This search looked for a crystal among 10 crystals of space group Cm whose density was 4.344 g/cm³ to within 0.080 g/cm³. Each candidate was calculated separately with PBE in the unnamed code.

For each candidate, the mean atomic mass was known beforehand:

| candidate | mean atomic mass (u) |
|---|---|
| GaIn5Sb6 | 115 |
| SiSn | 73 |
| InAgHg2Se4 | 117 |
| Ga3InAs4 | 78 |
| ZrWAs2O2 | 76 |
| Ga3InSb4 | 101 |
| ScGa3In2N6 | 47 |
| Ga3InP4 | 56 |
| ScZn2Al3O8 | 27 |
| Zn2Al3InO8 | 32 |

For crystals of space group Cm, earlier results indicated that density mostly rose with mean atomic mass, with a higher mean atomic mass giving a higher density. Candidates were chosen accordingly.

Zn2Al3InO8 was calculated first and gave 5.000 g/cm³. Since the last result exceeded the target, ScZn2Al3O8 was tried next, as its mean atomic mass of 27 u was lower. It gave 4.326 g/cm³. Its result lay close enough to the target of 4.344 g/cm³, so this was the crystal that was looked for.